To find which of 14 crystals of space group I-42d has a minimum optical phonon frequency of 47.81 cm⁻¹ within 4.00 cm⁻¹, calculations with r2SCAN in the unnamed code were carried out candidate by candidate. Each candidate's mean atomic mass, known beforehand, is shown below.

| candidate | mean atomic mass (u) |
|---|---|
| ZnBeS2 | 34.6 |
| GeSnP2 | 63.3 |
| MgGeN2 | 31.2 |
| NaAlS2 | 28.5 |
| GeSe2 | 76.9 |
| Al2GeSe | 51.4 |
| AgBSe2 | 69.2 |
| MgHgSe2 | 95.7 |
| SiPbP2 | 74.3 |
| TlAgSe2 | 117.5 |
| Hg2SeS | 128.1 |
| YCuTe2 | 101.9 |
| CdPbP2 | 95.4 |
| AgPN2 | 41.7 |

The selection was guided by earlier results for crystals of space group I-42d, in which a higher mean atomic mass is mostly accompanied by a lower minimum optical phonon frequency. For GeSnP2, the first candidate, the calculation gave 62.24 cm⁻¹. As the value exceeded the target, SiPbP2, whose mean atomic mass is higher at 74.3 u, was calculated next and gave 48.54 cm⁻¹. This crystal is thus the one that was looked for, and no further candidates were calculated.